### Search among sheets that contain bismuth for a target band gap

This section searches 11 sheets that contain bismuth for a band gap of 0.781 eV, within 0.050 eV. Calculations are done individually with SIESTA, using vdW-DF-C09. Values of mean nearest-neighbour distance for each candidate, from earlier calculations, are listed below.

```
candidate	form	mean nearest-neighbour distance (Å)
VBiC2	single layer	2.1034
Bi2Te3	single layer	3.1051
BiSbSe3	single layer	2.8780
SrBi2Te4	single layer	3.1575
GeBi2Te2Se2	single layer	2.9307
YBi2SbS6	2 layers	2.7011
BiSbTe3	single layer	3.0594
PbBi2Te4	single layer	3.1340
GeBi2Te4	2 layers	3.0450
SnBi2Te4	single layer	3.1072
GeBi2Te3Se	2 layers	3.0030
```

For sheets that contain bismuth, earlier results indicate that a larger mean nearest-neighbour distance mostly goes with a larger band gap. The next candidate is chosen on this basis.

Starting with SrBi2Te4, the result is 1.278 eV.

Above target. Next is YBi2SbS6, with a smaller mean nearest-neighbour distance (2.7011 Å). Result: 0.776 eV.

This is the required crystal. The search is complete after two runs.